It was to be determined which of 9 crystals of space group P-1 that contain oxygen has a band gap of 2.529 eV within 0.060 eV. Candidates were calculated one after the other using VASP 6.6.1 at the LAK level. Structural relaxation had been performed with r2SCAN before the calculations reported here.

The mean atomic mass, already known for each candidate, is listed in the following table.

```
candidate,mean atomic mass (u)
SrGe2O5,39.11
NaSb3H2O9,35.62
V2GaBiO8,42.38
MgGe2O5,31.20
V2AlBiO8,38.82
BaGe2O5,45.32
HfTiTaRuO8,53.03
NaP3H2O9,17.46
NaAs3H2O9,26.25
```

The selection is guided by earlier results for crystals of space group P-1 that contain oxygen, in which a higher mean atomic mass mostly went with a smaller band gap.

1. The first candidate was NaAs3H2O9, for which a band gap of 3.829 eV was obtained.
2. The value exceeds the target. Accordingly, NaSb3H2O9, whose mean atomic mass is higher at 35.62 u, was calculated next and yielded 2.550 eV.

The target of 2.529 eV is thus met within the tolerance, and the search is concluded after two runs.